At which biaxial strain in its plane does the mean nearest-neighbour distance of Pt2Se3S (single layer) come to 2.450 Å within 0.001 Å? This was determined from a series of PBEsol calculations performed with GPAW. Runs are available at -2, -1, 0, +1 and +2 % and at no other settings.

At 0 %, the calculated value is 2.443 Å. The value obtained so far is too low. Since stretching a crystal usually moves its atoms apart, the next run was made at +2 %, which gives 2.458 Å. The last two values, joined by a straight line, point to about +0.9 %. Since +1 % is the closest available setting, it was used next and gives 2.450 Å. This meets the target within the tolerance, and the search is therefore complete.